This search determines the share of P replaced by As that gives InP (wurtzite) a volume per atom of 26.380 Å³ within 0.200 Å³. Each run is a PBE calculation in GPAW. No runs can be made at settings other than 0, 25, 50, 75 and 100 %.

The search begins at 25 %, which gives 27.025 Å³. The result lies above the target. With only one run the trend is unknown, so 0 % is tried next and gives 26.285 Å³. This run is within the tolerance. No further settings are tried. The exact target of 26.380 Å³ lies at about 3.2 % when interpolated between the runs.